Goal: among 10 crystals that contain lithium, find one with an elastic constant C13 of 46 GPa, within 2 GPa. Elastic constant C13 is calculated one candidate at a time with SevenNet-0 in SevenNet 0.13.0. Mean nearest-neighbour distance of the candidates, from earlier calculations:

| candidate | structure | mean nearest-neighbour distance (Å) |
|---|---|---|
| Li16Sb2N8O | R-3 | 2.0315 |
| LiTl2FeF6 | P-3m1 | 2.1874 |
| Li2HfWO6 | R3 | 1.9776 |
| LiTaTe2 | P6_3/mmc | 2.8539 |
| LiSbSe2 | R-3m | 2.8542 |
| LiTaO3 | R-3c | 2.0001 |
| Li2Mg2PN | R3m | 2.2698 |
| LiMg2Co3O8 | R3m | 1.9184 |
| LiCuSi | P-62m | 2.4557 |
| Li6Ga5Cd | P3m1 | 2.6777 |

Earlier results on crystals that contain lithium show a trend: where mean nearest-neighbour distance is larger, elastic constant C13 is mostly lower. Candidates are chosen with this in mind.

Run 1, LiTl2FeF6: 11 GPa. The result is below target, so LiMg2Co3O8, with a smaller mean nearest-neighbour distance of 1.9184 Å, is next. It gives 53 GPa. Line through the last two results: mean nearest-neighbour distance ≈ 1.9632 Å. Nearest candidate left is Li2HfWO6 at 1.9776 Å. It gives 86 GPa. Li2HfWO6 goes the wrong way. Mean nearest-neighbour distance alone does not decide the outcome. Result too high. Next candidate Li16Sb2N8O, mean nearest-neighbour distance 2.0315 Å, larger than before. Result 47 GPa. Li16Sb2N8O meets the target with 47 GPa, after four runs.